One of 12 crystals of space group P4/nmm with an effective hole mass of 0.33 mₑ, within a tolerance of 0.04 mₑ, is sought. The candidates are calculated in turn with PBE, using VASP. The minimum direct gap of each candidate is known from earlier calculations and is listed in the table below.

| candidate | minimum direct gap (eV) |
|---|---|
| SrAgSeBr | 0.72 |
| NaAgTe | 0.41 |
| Ag2HBr | 1.25 |
| LuHS | 0.44 |
| LiMgP | 1.77 |
| NaCuTe | 0.61 |
| SrAgSeCl | 1.08 |
| YInN2 | 0.81 |
| BiClO | 3.03 |
| BaCdSbF | 0.31 |
| LiPbOF | 2.65 |
| LaBeSbO | 0.50 |

In earlier results for crystals of space group P4/nmm, the effective hole mass mostly rises with the minimum direct gap, a larger minimum direct gap going with a larger effective hole mass. This trend guides the selection.

The calculation is first performed for YInN2, yielding an effective hole mass of 0.73 mₑ. The value is too high. The next candidate is therefore BaCdSbF, whose minimum direct gap is smaller, at 0.31 eV, and for which 0.32 mₑ is obtained. This crystal is therefore the one that was sought, and the search ends.